**TiSiO4 (Cmmm): setting the mean nearest-neighbour distance by biaxial strain in the (001) plane**

Goal: find the biaxial strain in the (001) plane at which the mean nearest-neighbour distance of TiSiO4 (Cmmm) reaches 1.8301 Å, within 0.0020 Å. Calculations with r2SCAN in VASP are used to answer this. Available settings for the runs: -2, -1, 0, +1 and +2 %, and no others.

First run at 0 %: 1.8216 Å. With the value too low and the fact that stretching a crystal usually moves its atoms apart, +1 % is the next setting to run. It yields 1.8296 Å. That is within tolerance, so the search stops here.